## Biaxial strain in the (001) plane needed for a target density of Ba2LaTaO6 (C2/m)

For Ba2LaTaO6 (C2/m), the density depends on the biaxial strain in the (001) plane. Runs with r2SCAN in the unnamed plane-wave code find the biaxial strain in the (001) plane that gives 7.23 g/cm³, within 0.01 g/cm³. The choice of setting is limited to -3, -2, -1 and 0 %.

Start at -3 %. The run gives 7.30 g/cm³. Result so far: too high. From physics, stretching a crystal usually lowers its density. The search therefore continues with -1 %, which gives 7.15 g/cm³. A straight line through the last two runs reaches the target at about -2.1 %. The nearest available setting is -2 %. It gives 7.22 g/cm³. This is within the tolerance. The search ends.